Task: find the strain along [111] under uniaxial stress that brings the transverse strain of GePb (zinc blende) to -0.147 %. The result may deviate by 0.040 %. We compute with LDA in VASP. The search is limited to the settings -1.6, -0.8, +0.8 and +1.6 %.

The search begins at +1.6 %. This gives -0.349 %. The value so far is too low. We know that a crystal that is stretched in one direction usually shrinks across it. The next setting is therefore -0.8 %. It gives 0.174 %.

Draw a straight line through the last two points. It meets the target near +0.67 %. At +0.8 %, the closest setting, we get -0.174 %. This is within the tolerance. The search ends.